Among 10 crystals with the Heusler structure, we are looking for one whose lattice parameter a is 6.0373 Å, to within 0.0100 Å. Each candidate is calculated in turn with LDA in VASP 6.6.1. Here is the mean atomic mass of each candidate, known before the search begins.

| candidate | mean atomic mass (u) |
|---|---|
| Li2AuPd | 79 |
| Al2CuIr | 77 |
| TaCuRu2 | 112 |
| Al2PtIr | 110 |
| Al2RhIr | 87 |
| LiGa2Au | 86 |
| FeCo2Si | 50 |
| MnCrAl2 | 40 |
| AlNi2Ru | 61 |
| AlNi2Mo | 60 |

Among crystals with the Heusler structure, a higher mean atomic mass usually goes with a larger lattice parameter a, according to earlier results. This helps us decide which candidate to try next.

Our first calculation is for Al2RhIr, with a result of 5.9332 Å.

That is too low, so next we take a crystal with a higher mean atomic mass: Al2PtIr, whose mean atomic mass is 110 u. It gives 6.0301 Å.

That makes this crystal the one we wanted, and the search is done.